## Dependence of the minimum direct gap of MgZnSn2O4 (P4/nmm) on pressure

This entry determines the pressure at which the minimum direct gap of MgZnSn2O4 (P4/nmm) reaches 1.58 eV, within 0.01 eV, using optB86b-vdW calculations in VASP. All structures were first relaxed with PBE+D3(BJ). Calculations are available only at the following settings: 0, 1, 2, 3 and 4 GPa.

A first calculation at 0 GPa returns 1.62 eV. Too high a value at the very first setting, which lies at one end of the range, leaves settings on one side only. Of these, 2 GPa is tried next and gives 1.55 eV. A straight line through the last two runs reaches the target at about 1.1 GPa. The nearest available setting is 1 GPa, which gives 1.58 eV. That result meets the target of 1.58 eV within the tolerance, so no further runs are needed.